## Which share of Hf replaced by Zr gives Hf3TiO8 (Immm) the lattice parameter c we want

Take Hf3TiO8 (Immm). Which share of Hf replaced by Zr gives it a lattice parameter c of 6.7224 Å, to within 0.0020 Å? We'll find out by running PBEsol in Quantum ESPRESSO 7.5. The choices are 0, 33.3, 66.7 and 100 %. Those are the only settings we can run.

The first run is at 100 %, and it gives 6.7665 Å. The first run used the extreme setting. Its value came out too high. That leaves one direction. We try 66.7 % and get 6.7471 Å. The straight line through the last two results reaches the target near 24 %. So next is 33.3 %, the closest we have. That gives 6.7418 Å. That step went the right way, but not far enough. So we go further, to 0 %. We get 6.7231 Å. That is inside the tolerance. We end the search after four runs.